The maximum atomic spin moment of Ba2TaFeO6 (P4/mmm) as a function of biaxial strain in the (001) plane

To pin down the biaxial strain in the (001) plane at which Ba2TaFeO6 (P4/mmm) had a maximum atomic spin moment of 3.36 μB, within 0.01 μB, a series of PBEsol runs was made in VASP 6.6.1. Only a fixed set of settings was available for the simulations: -1.6, -0.8, 0, +0.8 and +1.6 %.

A first calculation at 0 % yielded 3.32 μB. That was too low, and a single run could not show which way to go, so a second run followed at +0.8 %. It gave 3.36 μB. This matched 3.36 μB closely enough, and the search was complete.